The aim is to identify, among 12 crystals of space group P1, a crystal with a mean nearest-neighbour distance of 2.4370 Å within 0.0200 Å, calculating the mean nearest-neighbour distance of one candidate after another with PBE+D3(BJ) in GPAW. What is known beforehand is the mean atomic mass of each candidate, as given below.

| candidate | mean atomic mass (u) |
|---|---|
| Sb3As5O12 | 47 |
| SbI3Cl7F | 64 |
| Si2Se3S | 54 |
| SbI3Cl3F5 | 59 |
| Ga3InSe4 | 80 |
| Se2S7 | 42 |
| YTaBr3Cl5 | 69 |
| ZrSn3Se3S5 | 70 |
| SbAsP2 | 65 |
| SeS | 56 |
| ZnCdAsPS6 | 48 |
| ZrBr3Cl | 73 |

Earlier results for crystals of space group P1 show that those with a higher mean atomic mass mostly have a larger mean nearest-neighbour distance, and this guides the choice of candidates.

The search opens with SbI3Cl3F5, for which the result is 2.1393 Å. To bring the result up, a crystal with a higher mean atomic mass is needed, and ZrBr3Cl, with a mean atomic mass of 73 u, gives 2.5040 Å. A straight line through the last two results puts the target at a mean atomic mass of about 70 u. Of the candidates left, ZrSn3Se3S5 comes nearest, at 70 u, and gives 2.5838 Å. The result for ZrSn3Se3S5 moved away from the target, against the rule of thumb, so the mean atomic mass is clearly not all that counts. The search continues nonetheless. As the result is too high, the search moves to a lower mean atomic mass and takes SbI3Cl7F (64 u), which comes out at 2.3684 Å. A linear estimate through the previous two points places the target at a mean atomic mass near 66 u. Of the untried candidates, SbAsP2 with 65 u lies closest and comes out at 2.4257 Å. This result lies within the tolerance, and the crystal is the one sought.